### Search among crystals that contain molybdenum for a target c-axis product of resistivity and mean free path

I looked among 10 crystals that contain molybdenum for a c-axis product of resistivity and mean free path of 188.84 ×10⁻¹⁶ Ω m², within 40.00 ×10⁻¹⁶ Ω m². The c-axis product of resistivity and mean free path was calculated for one candidate after another, with PBE+D3(BJ) in VASP.

Values of the volume per atom from earlier calculations are available for all candidates. They are listed here.

```json
[
  {"candidate": "NbMoSe4", "structure": "P-6m2", "volume per atom (Å³)": 20.392},
  {"candidate": "ZrMoTeS3", "structure": "P3m1", "volume per atom (Å³)": 20.409},
  {"candidate": "TaMoTe2Se2", "structure": "P3m1", "volume per atom (Å³)": 22.779},
  {"candidate": "HfMoTeS3", "structure": "P3m1", "volume per atom (Å³)": 20.358},
  {"candidate": "NbMoTe2Se2", "structure": "P3m1", "volume per atom (Å³)": 22.472},
  {"candidate": "MoCl", "structure": "R-3m", "volume per atom (Å³)": 17.013},
  {"candidate": "ReMoTe2S2", "structure": "P3m1", "volume per atom (Å³)": 20.015},
  {"candidate": "TaMoSe3S", "structure": "P3m1", "volume per atom (Å³)": 19.882},
  {"candidate": "NbMoSe3S", "structure": "P3m1", "volume per atom (Å³)": 19.779},
  {"candidate": "NbMoSeS3", "structure": "P3m1", "volume per atom (Å³)": 18.495}
]
```

I relied on a trend seen in earlier results for crystals that contain molybdenum: where the volume per atom is larger, the c-axis product of resistivity and mean free path is mostly larger as well. My first calculation was for ZrMoTeS3. The result is 327.64 ×10⁻¹⁶ Ω m². Since the result is too high, the next candidate has a smaller volume per atom. I chose NbMoSe3S (19.779 Å³), which gives 224.35 ×10⁻¹⁶ Ω m². This is the crystal sought, with a value that matches 188.84 ×10⁻¹⁶ Ω m² within the tolerance.